The aim is to find the biaxial strain in the (0001) plane at which ZnS (P6_3mc) reaches a minimum direct gap of 1.999 eV, to within 0.008 eV. We use PBE calculations, run in VASP. Calculations are only available at the following settings: -1.6, -0.8, 0, +0.8 and +1.6 %.

To begin with, we calculate at +1.6 % and get 1.914 eV. A first run at the outermost setting gave a value that was too low. The only way to go from there is toward the other end, so we tried +0.8 % next and got 1.998 eV. This meets the target of 1.999 eV within the tolerance, so no further runs are needed.